Here we search for the strain along [010] under uniaxial stress that gives BiSCl (Pnma) a band gap of 1.751 eV, within 0.008 eV, using LDA in FLEUR. Before these calculations, the structures had been relaxed with a different method, PBE+D3(BJ). Keep in mind that runs can be done at -4.5, -3, -1.5 and 0 % and nowhere in between.

The search begins at −1.5 %, which gives 1.691 eV. We are too low, and a single run says nothing about the direction. So we also run at 0 %, which gives 1.641 eV. Draw a straight line through the last two results: it hits the target near −3.3 %. The nearest setting we can use is −3 %, and it gives 1.747 eV. That is close enough to 1.751 eV, so we stop.